Candidates are drawn from 10 crystals that contain aluminium, and for each in turn the shear modulus is calculated with PET-OMat-S in UPET. The aim is a value of 86 GPa, within 3 GPa. Earlier calculations give the formation energy of every candidate, as set out in the following table.

```
candidate	structure	formation energy (eV/atom)
TiAl5AgMo	P4/mmm	-0.24
Al3CoCu	P3m1	-0.39
Sc2AlGaN4	R3m	-1.25
Al4InSb5	Cm	-0.13
Al7Co	P2/m	-0.06
Ti4Al3Si4Ge	C2	-0.42
Mn4Al3	I4/mmm	-0.24
TiTaAl4	Amm2	-0.34
Al7Pb	P4/mmm	0.16
MnAl2Ni3	P4/mmm	-0.46
```

Among crystals that contain aluminium, a higher formation energy has mostly gone with a lower shear modulus in earlier results, and the choice is guided by this. Al4InSb5 is taken first. Its shear modulus is 25 GPa. The value lies below the target, so MnAl2Ni3, whose formation energy of -0.46 eV/atom is lower, is calculated next, giving 52 GPa. The result falls short of the target. The next candidate is therefore Sc2AlGaN4, whose formation energy is lower at -1.25 eV/atom, and it yields 124 GPa. Outcome: no match found. The results gathered, taken together with the rule that steered the search, place the formation energy of the wanted crystal between -1.25 eV/atom and -0.46 eV/atom. No remaining candidate has a formation energy in that interval. Closest result: MnAl2Ni3, with 52 GPa.